Suppose we need a refractive index at 589 nm with excitons of 1.41, within 0.03, and have 13 crystals of two elements to choose from. Using G0W0+BSE in VASP, we calculate the refractive index at 589 nm with excitons of one candidate after another. The crystal structures were relaxed beforehand with another method, HSE06+D3. The mean atomic mass of every candidate is already known:

| candidate | structure | mean atomic mass (u) |
|---|---|---|
| CO2 | rutile | 15 |
| SO2 | Aea2 | 21 |
| Se2C | Pbcn | 57 |
| CO2 | Pbcn | 15 |
| SF6 | Im-3m | 21 |
| HgCl2 | CdI2 type | 90 |
| CS2 | Pbcn | 25 |
| CF4 | C2/c | 18 |
| GeBr3 | R-3 | 78 |
| GeI3 | R-3 | 113 |
| HgF | I4/mmm | 110 |
| AsCl3 | R-3 | 45 |
| HgCl | I4/mmm | 118 |

We can use a trend from earlier results: in crystals of two elements, a higher mean atomic mass usually comes with a higher refractive index at 589 nm with excitons.

The calculation for CS2, the first candidate, gives 1.76. To come down, we choose CO2 (rutile), whose mean atomic mass is lower, at 15 u. Its result is 1.43. This crystal meets the target within the tolerance, and the search ends after two runs.